For NaBrF (I4/mmm), we need the pressure at which its density comes to 3.919 g/cm³ within 0.020 g/cm³. We find it with LDA runs in SIESTA 5.4.2. We can run at 0, 1.5, 3 and 4.5 GPa only.

We start at 0 GPa and obtain 3.784 g/cm³. Next comes 1.5 GPa, chosen because pressure raises the density and the value so far is too low. This run gives 3.923 g/cm³.

This lies within the tolerance of the target, so the search ends after two runs. By interpolation, the setting for exactly 3.919 g/cm³ is about 1.46 GPa.